Selecting from crystals of space group P-6m2 by mean nearest-neighbour distance

The aim is to find, among 11 crystals of space group P-6m2, a crystal whose mean nearest-neighbour distance is 2.4359 Å to within 0.0300 Å. Candidates are calculated one after another using PBE+D3(BJ) in VASP 6.6.1.

The mean atomic mass of each candidate is already known and is listed below.

| candidate | mean atomic mass (u) |
|---|---|
| VBiAs2Cl2 | 80 |
| AlAuTe2 | 120 |
| BePbN2 | 61 |
| CdPbSe2 | 119 |
| In2CdSiO6 | 47 |
| TaFeP2I2 | 92 |
| Al2B2Sb3P | 59 |
| NaGaTeSe | 75 |
| HfWS4 | 82 |
| AlB7As8 | 44 |
| VNiS4 | 40 |

Previous calculations on crystals of space group P-6m2 show that a larger mean nearest-neighbour distance is mostly found together with a higher mean atomic mass. The next candidate is chosen with this in mind. For the first candidate, HfWS4, the mean nearest-neighbour distance comes out as 2.4752 Å. Being too high, the last result points to a lower mean atomic mass. NaGaTeSe, with 75 u, is calculated next and gives 2.6482 Å. The result for NaGaTeSe moved away from the target, contrary to the rule of thumb, so mean atomic mass is not all that matters. The search continues. Being too high, the last result points to a lower mean atomic mass. Al2B2Sb3P, with 59 u, is calculated next and gives 2.4510 Å. With this result inside the tolerance, the crystal is identified and the search stops.